### Search over strain along [0001] under uniaxial stress for a chosen transverse strain of TaNbCN (P3m1)

For TaNbCN (P3m1), the strain along [0001] under uniaxial stress is sought at which the transverse strain comes to −0.167 % (within 0.040 %). Calculations with r2SCAN in VASP 6.6.1 were used for this. Runs can only be performed at the following settings: -2.4, -1.2, +1.2 and +2.4 %.

The initial run was done at +2.4 % and yields −0.355 %. The value so far is too low. Since a crystal that is stretched in one direction usually shrinks across it, the next run uses −1.2 %, which gives 0.191 %. A straight line through the last two runs reaches the target at about +1.2 %. The nearest available setting is +1.2 %, which gives −0.180 %. The target of −0.167 % is thus met within tolerance, and the search stops here.